Among 11 crystals of space group Imma, one with a density of 6.41 g/cm³ within 0.30 g/cm³ is sought. The calculations use PBEsol in GPAW, one candidate at a time.

The mean atomic mass is already known for each candidate and is listed below.

| candidate | mean atomic mass (u) |
|---|---|
| HfVRe | 138.5 |
| BaSnO3 | 60.8 |
| Hf4SiC | 125.7 |
| Si2GeN4 | 26.4 |
| LaVO3 | 47.6 |
| PdSnS2 | 72.3 |
| In2AsP | 83.9 |
| ZrSeS | 67.4 |
| InAu | 155.9 |
| BaGe5 | 83.4 |
| MgTiO3 | 24.0 |

For crystals of space group Imma, earlier results indicate that density is mostly higher where mean atomic mass is higher. The search uses this to pick candidates.

The search begins with PdSnS2, which gives 5.74 g/cm³.

Since the result is too low, In2AsP is chosen next for its higher mean atomic mass of 83.9 u, and it gives 6.52 g/cm³.

The search is complete after two runs, since this crystal meets the target.